Selecting from crystals that contain indium by mean nearest-neighbour distance

Which of 14 crystals that contain indium has a mean nearest-neighbour distance of 2.5726 Å, within 0.0400 Å? We calculate the mean nearest-neighbour distance for one candidate at a time, with WC in SIESTA 5.4.2.

The mean atomic mass of every candidate is already known. The table lists it.

\begin{tabular}{lrr}
\hline
candidate & structure & mean atomic mass (u) \\
\hline
GaInBi2O6 & R3 & 70 \\
Ga5InN6 & Cm & 46 \\
Al2Ga3InAs2N4 & Cm & 49 \\
AlIn3Sb3P & Amm2 & 96 \\
GaIn2SbP2 & P3m1 & 81 \\
InTl2Cl3 & Cmmm & 105 \\
Ga3InSb4 & P-43m & 101 \\
InNi2AuSb & P3m1 & 110 \\
In3Sb2As & P3m1 & 110 \\
AlInP2 & P-4m2 & 51 \\
AlInO3 & P6\_3/mmc & 38 \\
Al2GaInTe3Se & Immm & 88 \\
Ga5InAs3P3 & P3m1 & 65 \\
Na2InCl3 & P-3m1 & 45 \\
\hline
\end{tabular}

We draw on earlier results for crystals that contain indium. In these, a higher mean atomic mass mostly means a larger mean nearest-neighbour distance. That steers the choice.

Candidate one is AlInP2. The calculation gives 2.4332 Å. The value falls short. We choose Ga5InAs3P3, whose mean atomic mass of 65 u is higher. The calculation yields 2.4211 Å. The result for Ga5InAs3P3 moves away from the target. This goes against the rule of thumb. So the mean atomic mass is not all that counts. The search goes on. We need a higher value, so we move to a higher mean atomic mass. GaIn2SbP2 has 81 u and gives 2.5563 Å. This crystal meets the target. No further calculation is needed.